Screening crystals of space group Pmc2_1 that contain phosphorus by density

Among 10 crystals of space group Pmc2_1 that contain phosphorus, we look for one with a density of 8.7 g/cm³, within 0.2 g/cm³. The density is calculated for one candidate at a time with PET-MAD-S 1.6 in UPET 0.3.1.

We already know the mean atomic mass of all candidates. The table lists it.

| candidate | mean atomic mass (u) |
|---|---|
| GaAlP2 | 39.7 |
| Co2AsP | 55.9 |
| Al2PN | 24.7 |
| GaBP2 | 35.6 |
| Mo2AsP | 74.4 |
| AlGaAsP | 50.7 |
| Ru2AsP | 77.0 |
| Ga2PN | 46.1 |
| Fe2SiP | 42.7 |
| In2PN | 68.7 |

Among crystals of space group Pmc2_1 that contain phosphorus, a higher mean atomic mass has mostly gone together with a higher density in earlier results, and the search makes use of this. The calculation for Mo2AsP, the first candidate, gives 8.0 g/cm³. This is too low, so the next candidate should have a higher mean atomic mass: Ru2AsP, with 77.0 u. It gives 8.8 g/cm³. That result lies within the tolerance, which makes this crystal the one being sought. The search ends after two runs.